# Determination of the biaxial strain in the (001) plane at which TaAs (I4_1md) attains a prescribed maximum zone-centre phonon frequency without LO shift

Calculations with PBE, performed with VASP, are used to establish at which biaxial strain in the (001) plane the maximum zone-centre phonon frequency without LO shift of TaAs (I4_1md) comes to 259.4 cm⁻¹ within 1.0 cm⁻¹. The settings open to calculation are restricted to -2.25, -1.5, -0.75 and 0 %.

A value of 250.7 cm⁻¹ results from the first run, at 0 %. The first run was made at the outermost setting available, and the value it gave lies below the target. Only settings on one side therefore remain, and the next run is made at −1.5 %, which gives 256.6 cm⁻¹. A straight line through the last two runs reaches the target at about −2.21 %. The nearest available setting is −2.25 %, which gives 261.9 cm⁻¹. Although the results for the neighbouring settings −2.25 % and −1.5 % lie on either side of the target of 259.4 cm⁻¹, both fall outside the tolerance. The best available result is therefore that for −2.25 %, namely 261.9 cm⁻¹. If the result is assumed to vary linearly between −2.25 % and −1.5 %, the target corresponds to about −1.90 %.